Our task is to find the pressure at which TaVSe5 (I4mm) has a lattice parameter c of 11.436 Å, within 0.050 Å. Calculations with PBE, run in SIESTA 5.4.2, will answer it. The choice is restricted to 1, 2, 3 and 4 GPa, since these are the only settings at which a run can be made.

Starting at 3 GPa, we find 10.843 Å. So far the value is too low. Physics gives a clear hint here: pressure usually shortens the lattice parameters. Following that hint, we move to 1 GPa and obtain 11.452 Å. That is close enough to the target of 11.436 Å, so we stop.